### Target band gap of AlBN2 (P3m1) and the strain along [0001] under uniaxial stress that yields it

The aim is to find the strain along [0001] under uniaxial stress that brings the band gap of AlBN2 (P3m1) to 4.392 eV, within 0.020 eV. We answer this with PBE in SIESTA. The available settings are limited to -1.2, 0, +1.2 and +2.4 %.

We start at 0 % and obtain 4.251 eV. The result lies below the target, so we probe +2.4 % to see which way the value moves. This run gives 3.978 eV. From a straight line through the two most recent runs, the target lies at roughly -1.2 %. At -1.2 %, the closest available setting, we find 4.402 eV. This satisfies the tolerance, and the search concludes.